### Finding the biaxial strain in the (001) plane that gives KNbO3 (cubic perovskite) a target volume per atom

For KNbO3 (cubic perovskite), the biaxial strain in the (001) plane is sought at which the volume per atom comes to 12.90 Å³ (within 0.03 Å³). Calculations with PET-MAD-S 1.6+D3(BJ) in UPET were used for this. Only a fixed set of settings can be used for the runs, namely 0, +1, +2 and +3 %.

The first run, at 0 %, gives 12.70 Å³. The value so far is too low. Since stretching a crystal usually gives it more volume, the next run uses +2 %, which gives 13.11 Å³. A linear estimate from the last two runs puts the target at about +1.0 %. The closest setting available, +1 %, was used and gives 12.90 Å³. With this, the tolerance is satisfied and the search was stopped.